Aim: find the strain along [001] under uniaxial stress at which BaSrZr2O6 (Pmm2) has a density of 5.92 g/cm³, within 0.01 g/cm³. The runs use PBEsol in the unnamed plane-wave code. We can run at -3, -1.5, 0, +1.5 and +3 % and at no other settings.

Starting at +3 %, the result is 5.73 g/cm³. +1.5 % was chosen next because stretching a crystal usually lowers its density and the last value was too low. It comes out at 5.77 g/cm³.

A straight line through the last two runs reaches the target at about -4.1 %. The nearest setting available is -3 %, which gives 5.92 g/cm³. That is near enough to 5.92 g/cm³. Search finished after three runs.